This search looks for a crystal among 12 crystals of three elements whose band gap comes to 1.73 eV, to within 0.10 eV. Each is calculated in turn with HSE06 in PySCF 2.15.1. Before this step, each structure was relaxed with PBEsol. Mean atomic mass, already available, per candidate:

```
candidate         mean atomic mass (u)
In4Sb3P (P-43m)                  106.9
Al4Sb3As (I-42m)                  68.5
Ca2TeSe (P4/mmm)                  71.7
AlIn3Sb4 (P3m1)                  107.3
Sr3SnO (Pm-3m)                    79.5
RbKBr2 (P4/mmm)                   71.1
AlIn2As3 (P3m1)                   80.2
CsInSe2 (I4/mcm)                 101.4
GaAlP2 (P3m1)                     39.7
SrTiO3 (Amm2)                     36.7
KSnAs (P6_3mc)                    77.6
AlCuTe2 (I-42d)                   86.4
```

Earlier results on crystals of three elements show a trend: where mean atomic mass is higher, band gap is mostly smaller. Candidates are chosen with this in mind. The first crystal calculated is KSnAs, with a band gap of 0.93 eV. Result too low. Next candidate Al4Sb3As, mean atomic mass 68.5 u, lower than before. Result 1.68 eV. That matches the target of 1.73 eV, so this crystal is the answer. Search closed after two runs.